The aim is to find the strain along [1-100] under uniaxial stress at which MgAl (R-3m) has a mean nearest-neighbour distance of 2.9955 Å, within 0.0005 Å. Each run is a PBE calculation in CP2K. The choice of setting is restricted to 0, +0.5, +1 and +1.5 %.

Starting at +1.5 % gives 2.9917 Å. The value from the first run, taken at a range limit, is under the target. The search continues on the one open side with +1 %, which gives 2.9952 Å. This matches the target within tolerance. Two runs in total.